The search covers 11 crystals that contain indium. Target: a band gap of 1.60 eV, tolerance 0.05 eV. Each candidate is calculated separately with TPSS in VASP. Structural relaxation was done separately, with PBEsol, prior to these calculations. For guidance, the already known mean atomic mass of the candidates is tabulated below.

| candidate | mean atomic mass (u) |
|---|---|
| AlGaIn2Se6 (R3) | 80 |
| Y3ScGaInN6 (Cm) | 48 |
| AlInAsP (Pmm2) | 62 |
| AlIn3As4 (R3m) | 84 |
| ScInGeSe4 (I-4m2) | 78 |
| CsRbIn2BrCl5 (Imm2) | 71 |
| In2S3 (R-3c) | 65 |
| GaIn2Sb2As (C2) | 103 |
| Al3InAs4 (R3m) | 62 |
| Y3Ga2InN6 (Cm) | 50 |
| InAlSb2 (F-43m) | 96 |

Earlier results for crystals that contain indium show that a higher mean atomic mass mostly goes with a smaller band gap. This guides the choice among crystals that contain indium. ScInGeSe4 is calculated first. Its band gap is 0.00 eV. The last value is too low. Moving to a lower mean atomic mass, the next candidate is Y3Ga2InN6, with 50 u. It gives 1.62 eV. This crystal is the one sought. The search is complete.